## The share of Zn replaced by Hg required for a given lattice parameter a of ZnTe (zinc blende)

The question considered here is at which share of Zn replaced by Hg the lattice parameter a of ZnTe (zinc blende) reaches 6.43 Å, to within 0.02 Å. It is answered by calculations with r2SCAN+SOC in the unnamed code. Calculations can be performed only at the following settings: 0, 25, 50, 75 and 100 %.

The initial run is made at 25 %. It gives 6.22 Å. Being too low, this value calls for a second run, since the direction of change cannot be inferred from one result. At 0 % the value is 6.12 Å. On a linear estimate from the preceding two runs, the target should be met near 78 %. The next run is at 75 %, the nearest setting available, and gives 6.44 Å. This value lies within the tolerance, so no further runs are needed.